# Determination of the pressure at which ScAl2 (cubic Laves) attains a target mean nearest-neighbour distance

The pressure at which the mean nearest-neighbour distance of ScAl2 (cubic Laves) reaches 2.800 Å, within 0.004 Å, was sought by calculations at the r2SCAN level with GPAW. The accessible settings are restricted to 0, 3, 6 and 9 GPa, and no runs are possible at any other value.

The starting point was 0 GPa, for which 2.826 Å was found.

A value that is too high has been obtained up to this point. Since pressure usually brings the atoms closer together, the setting 6 GPa is selected next, and the result is 2.773 Å.

Drawing a straight line through the last two points yields about 2.9 GPa for the target. The next run was therefore performed at 3 GPa, giving 2.798 Å.

The tolerance is met, and the search is concluded with three runs in total.

The following table lists every run in the sequence in which it was carried out.

| pressure (GPa) | mean nearest-neighbour distance (Å) |
|---|---|
| 0 | 2.826 |
| 6 | 2.773 |
| 3 | 2.798 |